We had 14 crystals that contain copper and wanted one with a bulk modulus of 106 GPa, give or take 6 GPa. Each candidate took its own r2SCAN calculation in the unnamed plane-wave code, one after the other.

Here is the volume per atom for each candidate, as known from earlier calculations.

| candidate | volume per atom (Å³) |
|---|---|
| Cu3Pd3Sn2 (P-6m2) | 15.2 |
| TaCu3S4 (I-42m) | 18.7 |
| BaCuGe3 (Fmm2) | 21.2 |
| AlCuRh2 (Pmm2) | 13.2 |
| Cu6PdPt (Fm-3m) | 12.4 |
| InCuTeS (P1) | 25.5 |
| SrCu2N2 (P2/m) | 14.0 |
| CuIr (Pmmn) | 13.2 |
| Cu2HgSnTeSeS2 (Cm) | 24.3 |
| AlInCu2Se4 (I-4) | 23.1 |
| CuBiO2 (R-3m) | 17.2 |
| TiAlCu (I4mm) | 14.3 |
| In4Cu4Te3SeS4 (P1) | 24.8 |
| AlCuPt2 (I-4m2) | 14.0 |

Among crystals that contain copper, earlier results showed a larger volume per atom mostly going with a lower bulk modulus, and that guided which candidate we picked.

The search began with TiAlCu, at 134 GPa. With the result above the target, we chose CuBiO2, which had a larger volume per atom at 17.2 Å³, and got 109 GPa. This was the crystal we wanted, so we stopped there.